# Crystals of space group I-4m2 selected by their density

Among 10 crystals of space group I-4m2, we search for one whose density equals 5.4 g/cm³ to within 0.1 g/cm³. Each candidate is calculated in turn with PBEsol in VASP 6.6.1. For every candidate, the mean atomic mass is known in advance and is given in the following table.

| candidate | mean atomic mass (u) |
|---|---|
| VInSi2O8 | 29.16 |
| Ga3P2N | 47.52 |
| GaInSbAs | 95.31 |
| LaTaSi2O8 | 42.00 |
| Si2C3 | 18.44 |
| Cd3Hg2S5 | 89.87 |
| Ga3SbAs2 | 80.13 |
| ZnCd2SeS2 | 72.22 |
| Zr5HfSi2O16 | 39.45 |
| Sc2AsPO8 | 26.98 |

Earlier results give a useful pointer here: among crystals of space group I-4m2, those with a higher mean atomic mass tend, in most cases, to have a higher density as well.

1. The first candidate is ZnCd2SeS2, and its density comes out as 5.0 g/cm³.
2. This is too low, so a crystal with a higher mean atomic mass is chosen next: Ga3SbAs2, with a mean atomic mass of 80.13 u. It gives 5.4 g/cm³.

That crystal meets the target within the tolerance, so the search concludes here, having taken two runs.